Calculations with LDA in Quantum ESPRESSO 7.5 are run on 10 crystals of three elements in turn. The aim is an electronic permittivity of 4.511. The tolerance is 0.100.

The following table lists the band gap of each candidate. These values come from earlier calculations.

| candidate | structure | band gap (eV) |
|---|---|---|
| LaClO | P4/nmm | 3.846 |
| ScAlN2 | P-6m2 | 1.614 |
| CsICl2 | R-3m | 2.005 |
| Na3PS4 | P-42_1c | 1.960 |
| BaTiO3 | P4mm | 1.817 |
| LiAlO2 | R-3m | 6.763 |
| MgZnO2 | R-3m | 2.910 |
| BaCd3F8 | Pm-3m | 3.243 |
| Sr2IBr3 | P-6m2 | 2.910 |
| HfTiO4 | I-4m2 | 2.267 |

Among crystals of three elements, a larger band gap mostly goes with a lower electronic permittivity. The search uses this to choose the next candidate.

1. The first candidate is BaTiO3. Its electronic permittivity comes out as 6.378.
2. The value exceeds the target. A crystal with a larger band gap is chosen next: LaClO, at 3.846 eV. It gives 4.536.

This crystal is the one that was looked for. The search ends here.